Share of Si replaced by Ge and the density of Mg2Si (antifluorite): locating a target value

We want the density of Mg2Si (antifluorite) to be 3.091 g/cm³, within 0.060 g/cm³. The question is which share of Si replaced by Ge gives this. Calculations with PBEsol in Quantum ESPRESSO 7.5 answer it. Only the following settings can be computed: 0, 25, 50, 75 and 100 %.

We start at 75 %. The result is 2.854 g/cm³. This is too low. One run does not show which way to go. So a second run is made at 50 %. It gives 2.578 g/cm³. A linear estimate from the last two runs gives about 96 %. The nearest available setting is 100 %. There we get 3.127 g/cm³. This is within the tolerance, so the search ends.

Here are the runs from this exercise, listed in the order they were made.

<table>
<tr><th>share replaced (%)</th><th>density (g/cm³)</th></tr>
<tr><td>75</td><td>2.854</td></tr>
<tr><td>50</td><td>2.578</td></tr>
<tr><td>100</td><td>3.127</td></tr>
</table>